We look for the strain along [11-20] under uniaxial stress at which WSe2 (P6_3/mmc) has a minimum direct gap of 1.887 eV, within 0.010 eV. The runs use GFN1-xTB in tblite. Only the following settings are available for calculation: 0, +1, +2 and +3 %.

The search begins at 0 %, where the value is 1.970 eV.

The first run lies at a limit of the range, and its result is too high. Only one direction is left. The run at +1 % gives 1.893 eV.

The tolerance is met, so no further run is needed.